Question: which share of Sr replaced by Mg gives SrO (rock salt) a Young's modulus of 155 GPa, within 3 GPa? It is answered by runs with r2SCAN in VASP. Only the following settings are available: 0, 25, 50 and 75 %.

Starting at 0 %, the result is 149 GPa.

Result of the first run: too low, at an extreme setting. That leaves the settings on one side only. Next: 25 %, which gives 164 GPa.

As the target of 155 GPa sits between the results of the neighbouring settings 0 % and 25 % and neither is within the tolerance, no setting fits. 0 % is the closer of the two, at 149 GPa. Drawing a straight line between the two results, the target would be met at about 10 %.